## Search over share of F replaced by H for a chosen volume per atom of CdF2 (fluorite)

Which share of F replaced by H gives CdF2 (fluorite) a volume per atom of 12.83 Å³, within 0.10 Å³? Each run is an r2SCAN calculation in the unnamed code. Only the settings 0, 25, 62.5, 75 and 100 % are open for runs.

Run 1 at 100 % yields 10.75 Å³.

With the first run at one end of the range and its value too low, there is only one direction left to search. 75 % comes next and yields 11.68 Å³.

The last step moved toward the target but fell short, so 62.5 % is next. It gives 11.89 Å³.

Drawing a straight line through the last two results gives about 7 %. 0 % is the nearest setting and yields 13.04 Å³.

The target sits between 0 % and 62.5 %, so 25 % is next. Result: 12.78 Å³.

That lies close enough to the target of 12.83 Å³, and the search stops here after five runs.